# Which thickness of a film with (100) faces gives WO2 (rutile) the surface energy we want?

At which thickness of a film with (100) faces does the surface energy of WO2 (rutile) reach 2.202 J/m², to within 0.008 J/m²? Calculations with LDA in Quantum ESPRESSO 7.5 can answer that. Here the choice is restricted: a run can be set up at 4.9, 7.4, 9.9 and 12.3 Å, but nowhere else.

To begin with, a calculation at 4.9 Å yields 2.329 J/m².

With the first run at a limit of the range and its value too high, the remaining candidates all lie on one side. Trying 9.9 Å next gives 2.177 J/m².

The runs at 4.9 Å and 9.9 Å enclose the target, so the search moves to 7.4 Å, between them, where the value is 2.204 J/m².

This lands close enough to the target of 2.202 J/m², and the search stops there.